The question is at which pressure the lattice parameter a of HfNb7C2N6 (Pmm2) reaches 4.3749 Å, within 0.0030 Å. I answer it with revTPSS calculations in VASP. The settings open to me are 0, 5, 10 and 15 GPa. Nothing in between can be run.

My first setting was 0 GPa, which gives 4.4361 Å. The value so far is too high. Since pressure usually shortens the lattice parameters, I moved to 5 GPa, which gave 4.4141 Å.

A straight line through the last two runs reaches the target at about 13.9 GPa. The nearest available setting is 15 GPa, which gives 4.3745 Å. This value is acceptable, and I stopped the search.